# A target formation energy: choosing among crystals that contain hafnium

The task: among 17 crystals that contain hafnium, find one with a formation energy of -3.2759 eV/atom, within 0.1000 eV/atom. Each candidate takes a SevenNet-0 calculation in SevenNet 0.13.0, run one after another. The table below lists the mean nearest-neighbour distance of every candidate, taken from earlier calculations.

```
candidate,mean nearest-neighbour distance (Å)
Hf2Si (I4/mcm),2.73
ZrHfO4 (C2/m),2.08
Hf2GeSnO8 (Pmmn),2.00
ZrHf2SnPb4O12 (Amm2),2.15
ZrHf3Se8 (P-42m),2.71
HfTiSi2O8 (Pmmm),1.86
Hf2GeO6 (Immm),2.13
HfVN2 (P-6m2),2.15
Mg2ZrHfO6 (I4/m),2.12
HfTiTa2Si8 (P2),2.59
Hf3GeO8 (Cmmm),2.16
Hf2TiC3 (P-3m1),2.27
BaSrHf2O6 (I-42m),2.23
HfTiO4 (C2/m),1.98
ZrHfTi2O8 (Imm2),1.98
Zr3HfSe8 (Amm2),2.76
HfSnPb2O6 (Fm-3m),2.24
```

In earlier results for crystals that contain hafnium, the formation energy mostly rises with the mean nearest-neighbour distance, so a larger mean nearest-neighbour distance points to a higher formation energy. This guides our choice.

The first candidate is ZrHf3Se8, with a formation energy of -1.1535 eV/atom.

Since the value is too high, the next candidate has a smaller mean nearest-neighbour distance: Mg2ZrHfO6 with 2.12 Å, giving -2.8015 eV/atom.

This lies above the target. A crystal with a smaller mean nearest-neighbour distance comes next, namely HfTiO4 (1.98 Å), and the result is -3.3107 eV/atom.

This is the crystal we were looking for.